# How to search crystals of space group P3m1 that contain carbon for a target minimum direct gap

Which of these 9 crystals of space group P3m1 that contain carbon has a minimum direct gap of 4.60 eV, to within 0.10 eV? To find out, we calculate the minimum direct gap for one candidate at a time, using HSE06 in VASP. These calculations did not relax the structures themselves. The structures had already been relaxed with PBE.

For each candidate, the mean atomic mass is already available. The table below lists it.

```
candidate  mean atomic mass (u)
SiC3                         16
Si3Sn2C5                     38
TiSi5C6                      22
ZrCdSeC                      74
Si5GeC6                      24
BaCd2TeC                    100
TiSi2C3                      23
Si2PbC3                      50
HfSi3C4                      39
```

Let us use what is already known about crystals of space group P3m1 that contain carbon. For these crystals, earlier results show that a higher mean atomic mass mostly comes with a smaller minimum direct gap, and this helps us decide which candidate to try.

1. First we take TiSi2C3, for which the minimum direct gap is 1.89 eV.
2. Too low, so next comes SiC3 with a lower mean atomic mass of 16 u, giving 4.53 eV.

This matches the target of 4.60 eV, so this crystal is the one we were looking for. The search took two runs.